Shear modulus of crystals of three elements: selection of a candidate

Which of 11 crystals of three elements has a shear modulus of 27.8 GPa, within 1.0 GPa? Candidates are calculated one at a time with PBE+D3(BJ) in the unnamed plane-wave code.

The table below lists the volume per atom of each candidate, taken from earlier calculations.

```
candidate,structure,volume per atom (Å³)
NbSnS4,P2/m,21.1
V2Se3S,P-3m1,18.5
WSeS,P-3m1,18.6
Ti2Se3S,P3m1,19.9
Bi4TeSe5,R3m,29.0
TaMoS4,P-6m2,18.1
La2I3Cl3,Amm2,31.4
Sc2SeS2,P-3m1,27.0
Hf3Se2S4,C2/m,22.6
P4Se5S,Cm,20.6
WMo3S8,P-6m2,17.3
```

Earlier results for crystals of three elements show that those with a larger volume per atom mostly have a lower shear modulus. This was used to guide the choice.

1. The first candidate is WMo3S8, with a shear modulus of 46.0 GPa.
2. The result is too high, so a crystal with a larger volume per atom is chosen next: Hf3Se2S4, with 22.6 Å³. It gives 27.3 GPa.

This crystal is therefore the one that was looked for.